Question: which of the 11 crystals of space group I-4m2 has a bulk modulus of 39 GPa, within 6 GPa? I calculate the bulk modulus with MACE-MPA-0 in MACE, one candidate at a time. Earlier calculations give the following volume per atom for the candidates:

| candidate | volume per atom (Å³) |
|---|---|
| SrNiWAs2 | 20.35 |
| Ga3AsP2 | 21.77 |
| AlIn2Sb2P | 30.57 |
| ScTaSi2O8 | 10.75 |
| NaAlH4 | 11.79 |
| Fe2CoNi | 11.48 |
| YNbSiGeO8 | 11.95 |
| GaIn2Sb3 | 33.92 |
| In5AsP4 | 27.25 |
| Mg3Te2Se | 31.68 |
| YTi2TaO8 | 12.74 |

For crystals of space group I-4m2, earlier results suggest that the bulk modulus is mostly lower where the volume per atom is larger. I pick candidates on that basis.

Run 1 is YTi2TaO8, giving 187 GPa. The result is too high. Next is Mg3Te2Se, with a volume per atom of 31.68 Å³, which is larger. It gives 40 GPa. This is the crystal sought. Search finished after two runs.